For HfSnO4 (Cmmm), the minimum direct gap depends on the biaxial strain in the (010) plane. Runs with PBEsol in VASP find the biaxial strain in the (010) plane that gives 2.416 eV, within 0.020 eV. The available settings are -0.8, 0, +0.8 and +1.6 %. No other setting can be run.

Start at 0 %. The run gives 2.291 eV.

The value is too low. One run does not show the direction. A second run at -0.8 % gives 2.428 eV.

This is close enough. The search stops.

Interpolating between runs, the setting for exactly 2.416 eV is about -0.730 %.